Among 12 crystals that contain selenium, the task is to find one with a mean nearest-neighbour distance of 1.74 Å, within 0.05 Å. The mean nearest-neighbour distance is calculated with PBEsol in VASP 6.6.1, one candidate at a time. The following table gives the mean atomic mass of every candidate. These values are known beforehand.

```
candidate      structure  mean atomic mass (u)
Sn4Te2SeS         P4/mmm                 105.1
AlHgSbSe             R3m                 107.1
LiSe            P6_3/mmc                  43.0
KSeCN               Pbcm                  36.0
CuAg2SeC3S2N3         Cm                  41.7
GePb4TeSe4           R3m                 134.5
Cu6Te2Se3S          P3m1                  75.5
ZnSe            wurtzite                  72.2
BeCd2PbSe4          Pmm2                  94.6
CdAg2GeSe4         I-42m                  89.6
WSeO6               P4cc                  44.9
MgPbTeSe            Pmm2                 109.5
```

For crystals that contain selenium, earlier results indicate that the mean nearest-neighbour distance is mostly larger where the mean atomic mass is higher. The choice of candidates follows this trend. First, BeCd2PbSe4 is calculated, giving 2.47 Å. The result is above the target. We therefore move to a crystal with a lower mean atomic mass, namely WSeO6 (44.9 u), which gives 1.73 Å. This is the crystal the search was looking for.